Take 12 crystals of space group R3m that contain arsenic. We look for a Debye temperature of 196.56 K, with a tolerance of 7.00 K. We calculate one crystal after another with MACE-MPA-0 in MACE 0.3.16.

Before any run, we have the mean atomic mass of each candidate. It is listed below.

| candidate | mean atomic mass (u) |
|---|---|
| B5Sb2AsP2 | 43.4 |
| In5SbAs4 | 99.6 |
| Ga4SbAsP2 | 67.2 |
| Al2In3As3P2 | 68.5 |
| GaAlAs2 | 61.6 |
| Ga8As4P3N | 60.3 |
| AlGa4As5 | 68.0 |
| Al7As3P4 | 38.4 |
| Al2In5As5P2 | 76.0 |
| Al4In3As3P4 | 57.2 |
| YAsO3 | 42.4 |
| Al3B2As3P2 | 38.9 |

Here is a rule of thumb for crystals of space group R3m that contain arsenic. When the mean atomic mass is higher, the Debye temperature is mostly lower. Earlier results support this, and we use it to choose.

Take Al2In3As3P2 first. It gives 277.54 K. Above target. We go to Al2In5As5P2, with its higher mean atomic mass of 76.0 u, and get 256.14 K. Draw a straight line through the last two results. It puts the target at a mean atomic mass of about 96.9 u. Of the crystals left, In5SbAs4 comes nearest, at 99.6 u. It gives 199.04 K. That result falls inside the tolerance. The search ends here with this crystal, after three runs.